Calculations with FLEUR MaX-R8.1 at the PBE level are applied to 10 crystals that contain lead, one at a time, to find a crystal whose band gap is 1.83 eV within 0.07 eV. Listed below is the known mean atomic mass of each candidate crystal.

```
candidate    structure  mean atomic mass (u)
GdHgPb        P6_3/mmc                188.35
Na2Pb2I3Cl3      P-4m2                 94.74
SrTi2PbO6         P4mm                 48.65
LiPb         CsCl type                107.07
PbTiO3          P4/mbm                 60.61
LaNi3Pb2        P6/mmm                121.56
TiPbSO2           P4mm                 63.83
TaPbS2        P6_3/mmc                113.07
CsPbI3          P4/mbm                144.16
HfTiPb2O6       P4/mmm                 73.68
```

Since earlier results for crystals that contain lead show that those with a higher mean atomic mass mostly have a smaller band gap, the mean atomic mass of each candidate offered a guide to where its band gap would lie.

The first candidate is TaPbS2, whose band gap comes out as 0.00 eV.

Because the last value is too low, SrTi2PbO6 is chosen next for its lower mean atomic mass of 48.65 u, yielding 1.84 eV.

This crystal is therefore the one that was sought, and the search ended there.